Using PBEsol in ABINIT, we search for the pressure at which the volume per atom of YTaO4 (P-4m2) comes to 10.67 Å³, allowing a deviation of 0.03 Å³. The calculations cover only the settings 0, 2.5, 5, 7.5 and 10 GPa.

The search opens with a run at 0 GPa. It yields 11.20 Å³.

So far the value is too high. Given that pressure lowers the volume per atom, the search turns to 2.5 GPa, where the calculation yields 11.05 Å³.

A linear estimate from the last two runs places the target near 8.8 GPa. We run at 10 GPa, the closest available setting, and obtain 10.67 Å³.

The result is close enough to the target of 10.67 Å³, so no further run is needed.